## Matching a target maximum atomic spin moment among crystals of space group I-42m

Target: a maximum atomic spin moment of 0.852 μB, within 0.100 μB. Candidates: 12 crystals of space group I-42m. Method: r2SCAN in VASP, one calculation per candidate.

Each candidate's volume per atom is available from earlier work, summarised here:

```
candidate	volume per atom (Å³)
Hf2TiNbO8	10.660
TiCoCu2Se4	21.620
TiFeCu2Se4	21.919
FeCu2SnSe4	22.958
CoCu2GeTe4	26.504
CoCu2SnSe4	22.632
SrCaRu2O6	11.810
MnCu2GeTe4	27.867
RbV2SbO6	11.398
Cu2SiO4	11.426
RbV2BiO6	11.550
BaCaRu2O6	12.281
```

Earlier results for crystals of space group I-42m show that those with a larger volume per atom mostly have a larger maximum atomic spin moment, which helps guide the choice.

For the first candidate, RbV2SbO6, the calculated maximum atomic spin moment is 1.101 μB. The result is above the target. Moving to a smaller volume per atom, we try Hf2TiNbO8 (10.660 Å³), which gives 0.786 μB. That is a match, which ends the search after two runs.